## Crystals of space group P4/nmm that contain oxygen: locating a crystal with a chosen mean nearest-neighbour distance

The goal is a mean nearest-neighbour distance of 2.268 Å, within 0.020 Å. We test 9 crystals of space group P4/nmm that contain oxygen one by one, using PBEsol in VASP. The mean atomic mass is known for every candidate. It is listed below.

```
candidate	mean atomic mass (u)
LaFePO	60.43
HfSiO	74.19
NaLaMoO5	42.23
NdBrO	80.05
KSrZrNbO6	40.68
NdClO	65.23
NdIO	95.71
NdInSO	76.78
Sr2FeClO3	44.93
```

Earlier results for crystals of space group P4/nmm that contain oxygen show that a higher mean atomic mass mostly goes with a larger mean nearest-neighbour distance. This guides the choice.

We start with NdInSO. It gives 2.623 Å.

This is too high, so a crystal with a lower mean atomic mass is next: Sr2FeClO3, with 44.93 u. It gives 2.243 Å.

Since this is too low, a crystal with a higher mean atomic mass is taken next: LaFePO, with a mean atomic mass of 60.43 u, which gives 2.265 Å.

This crystal is the one sought, and the search stops.